### Candidates for a given density of states near the Fermi level among crystals that contain vanadium

It is to be found which of 14 crystals that contain vanadium reaches a density of states near the Fermi level of 0.577 states/eV per atom to within 0.030 states/eV per atom. For this, LDA calculations in VASP 6.6.1 are run on one candidate at a time. All calculations were performed on structures previously relaxed with PBEsol. The mean atomic mass of each candidate is already known and is listed below.

<table>
<tr><th>candidate</th><th>structure</th><th>mean atomic mass (u)</th></tr>
<tr><td>VMo2Si5Ge</td><td>Cm</td><td>51</td></tr>
<tr><td>V2SnPbH2</td><td>Pmm2</td><td>72</td></tr>
<tr><td>VPd3</td><td>I4/mmm</td><td>93</td></tr>
<tr><td>SrVO3</td><td>cubic perovskite</td><td>37</td></tr>
<tr><td>ScZrVMn</td><td>Pmmm</td><td>61</td></tr>
<tr><td>VSi2</td><td>P6_222</td><td>36</td></tr>
<tr><td>NbVN2</td><td>Cmc2_1</td><td>43</td></tr>
<tr><td>TiTaVC3</td><td>Imm2</td><td>53</td></tr>
<tr><td>TiVSi2Ge2</td><td>F222</td><td>50</td></tr>
<tr><td>HfV4N5</td><td>Immm</td><td>45</td></tr>
<tr><td>VNi3</td><td>I4/mmm</td><td>57</td></tr>
<tr><td>V4Ge5Sn</td><td>Imm2</td><td>69</td></tr>
<tr><td>V3Fe3Co2</td><td>P-4m2</td><td>55</td></tr>
<tr><td>TaVS5</td><td>I4mm</td><td>56</td></tr>
</table>

Among crystals that contain vanadium, a higher mean atomic mass has mostly been found together with a higher density of states near the Fermi level in earlier results. The choice of the next candidate is guided by this.

A first calculation was made for V3Fe3Co2, giving 1.181 states/eV per atom. Since the result was too high, VSi2 was chosen next for its lower mean atomic mass of 36 u. A value of 0.587 states/eV per atom was obtained. Since this crystal meets the target, it is taken as the result of the search, which required two runs.